How to set the biaxial strain in the (0001) plane so that Al8AsP7 (R3m) reaches a chosen density

The question is at which biaxial strain in the (0001) plane the density of Al8AsP7 (R3m) reaches 2.462 g/cm³, within 0.006 g/cm³. I answered it with PBE calculations in VASP 6.6.1. For this one, runs can be done at -1.5, -0.75, 0, +0.75 and +1.5 % and nowhere in between.

The run at −1.5 % is the starting point, and it yields 2.544 g/cm³. At this point the result is too high. The physics helps here: stretching a crystal usually lowers its density. So −0.75 % is the sensible next step, and it returns 2.516 g/cm³.

Drawing a straight line through the last two points puts the target near +0.70 %. The closest setting I can use is +0.75 %, and it gives 2.460 g/cm³. That meets the target within the tolerance, and the search ends here.